At what pressure is the mean nearest-neighbour distance of VCo2NiSi2 (Pmn2_1) equal to 2.3122 Å, within 0.0010 Å? We settle this with PBE calculations in GPAW. Calculations can be done at 0, 2, 4 and 6 GPa and at no other settings.

Our first calculation is at 0 GPa, and it gives 2.3243 Å. The current value is too high. From physics, pressure usually brings the atoms closer together, so the search moves on to 4 GPa. The result is 2.3116 Å. This lands close enough to 2.3122 Å, and we stop. If we interpolate between the runs, the value hits 2.3122 Å exactly at roughly 3.81 GPa.